Among 12 crystals of space group P3m1 that contain silver, I looked for one with an elastic constant C33 of 121.4 GPa, within 4.0 GPa, calculating one at a time with EAM in LAMMPS.

The table below collects the volume per atom of the candidates from earlier calculations.

\begin{tabular}{lr}
\hline
candidate & volume per atom (Å³) \\
\hline
Co5CuAg6 & 14.373 \\
Al3CuAg & 17.168 \\
Ti2CuAg & 16.537 \\
TiAlAg & 17.399 \\
CoNi3Cu8Ag4 & 13.319 \\
NiAg & 14.485 \\
Co5Ag6Au & 14.723 \\
Ni3CuAg2 & 13.610 \\
Co3CuAg2 & 13.483 \\
Al3Cu4Ag3 & 15.076 \\
CuAgPt & 14.372 \\
TiCuAg2 & 16.343 \\
\hline
\end{tabular}

Among crystals of space group P3m1 that contain silver, a larger volume per atom has mostly gone with a lower elastic constant C33 in earlier results. That steered which candidate I picked next. The first candidate was Co3CuAg2, and its elastic constant C33 came out as 221.4 GPa. With the result too high, TiAlAg came next because of its larger volume per atom (17.399 Å³). It gave 122.8 GPa. That matches the target of 121.4 GPa, so the search among the crystals ended here after two runs.